## Selecting among crystals that contain oxygen by band gap

The question is which of 9 crystals that contain oxygen has a band gap of 4.3 eV, within 0.1 eV. The band gap is calculated with PBE in GPAW, for one candidate at a time.

The table below lists the formation energy of each candidate. These values come from earlier calculations.

| candidate | formation energy (eV/atom) |
|---|---|
| SnPbO3 (Amm2) | −1.36 |
| Hf2SiSnO8 (Pc) | −2.66 |
| BaSrPb2O6 (P4/mmm) | −1.63 |
| CaPb2TeO6 (Fm-3m) | −1.51 |
| CdSeO4 (Cmcm) | −0.83 |
| HfSiO4 (Fmmm) | −2.90 |
| SiSn3O8 (Immm) | −1.78 |
| Hf2Si2SO7 (Cm) | −2.71 |
| CaV2PbO6 (P4/mmm) | −2.24 |

For crystals that contain oxygen, a higher formation energy mostly goes with a smaller band gap. The search uses this as a guide. The search begins with CaPb2TeO6, which gives 2.5 eV. This falls short of the target. The next crystal, CaV2PbO6, has a lower formation energy of −2.24 eV/atom. Its result is 0.0 eV. The value for CaV2PbO6 does not follow the rule of thumb. It moved away from the target. Other factors besides the formation energy matter. The search continues. To raise the value, we try HfSiO4, with a formation energy of −2.90 eV/atom, which is lower. It returns 4.3 eV. That matches the target. No further crystal needs to be checked.